Out of 12 films that contain tin, the aim was to find one with an ionisation energy of 7.56 eV, allowing 0.10 eV. Candidates were calculated one after another with r2SCAN in the unnamed plane-wave code. The table below lists the mean nearest-neighbour distance of each candidate, taken from earlier calculations.

```json
[
  {"candidate": "SnSiO4(010)", "crystal structure": "Cmmm", "film": "13.0 Å", "mean nearest-neighbour distance (Å)": 1.842},
  {"candidate": "NaSnP(11-20)", "crystal structure": "P6_3mc", "film": "3.9 Å", "mean nearest-neighbour distance (Å)": 2.586},
  {"candidate": "CaSnO3(11-20)", "crystal structure": "R-3", "film": "8.3 Å", "mean nearest-neighbour distance (Å)": 2.075},
  {"candidate": "Mg2SnS3(010)", "crystal structure": "Immm", "film": "11.0 Å", "mean nearest-neighbour distance (Å)": 2.577},
  {"candidate": "BeCdSn2P4(100)", "crystal structure": "I-4", "film": "11.3 Å", "mean nearest-neighbour distance (Å)": 2.323},
  {"candidate": "BeAg2SnSe4(100)", "crystal structure": "I-4", "film": "8.8 Å", "mean nearest-neighbour distance (Å)": 2.357},
  {"candidate": "GeSn2C(100)", "crystal structure": "Pmn2_1", "film": "7.8 Å", "mean nearest-neighbour distance (Å)": 2.270},
  {"candidate": "GeSnO4(001)", "crystal structure": "P2_1/c", "film": "5.1 Å", "mean nearest-neighbour distance (Å)": 1.854},
  {"candidate": "GeSn3C2(11-20)", "crystal structure": "P3m1", "film": "7.6 Å", "mean nearest-neighbour distance (Å)": 2.226},
  {"candidate": "Ba2Sn3O8(110)", "crystal structure": "C2/m", "film": "11.4 Å", "mean nearest-neighbour distance (Å)": 2.117},
  {"candidate": "Ba6Sn3Pb3Se4O14(100)", "crystal structure": "–", "film": "9 Å, Se at the surface", "mean nearest-neighbour distance (Å)": 2.254},
  {"candidate": "SnSeS(110)", "crystal structure": "Imma", "film": "8.0 Å", "mean nearest-neighbour distance (Å)": 2.561}
]
```

Earlier data on films that contain tin showed a larger mean nearest-neighbour distance mostly paired with a lower ionisation energy. The next candidate was chosen with this in mind. The first candidate was BeCdSn2P4(100), whose ionisation energy came out as 5.07 eV. Since the value was below the target, the search moved to a smaller mean nearest-neighbour distance with SnSiO4(010), at 1.842 Å, which gave 7.56 eV. This crystal met the target within the tolerance, and the search ended after two runs.